The question is at which share of Si replaced by Sn the shear modulus of Si (diamond) reaches 27 GPa, within 2 GPa. Calculations with PBEsol in the unnamed code answer it. No settings other than 0, 37.5, 62.5, 75 and 100 % were accessible to the calculations.

At 0 %, the first run yields 61 GPa. The value from the first run, made at an extreme setting, exceeds the target. With the search thus confined to one side, 62.5 % follows and gives 32 GPa. A linear estimate from the last two runs puts the target near 73 %. The closest setting available is 75 %, which gives 27 GPa. The search thus ends after three runs, the target of 27 GPa being met within the tolerance.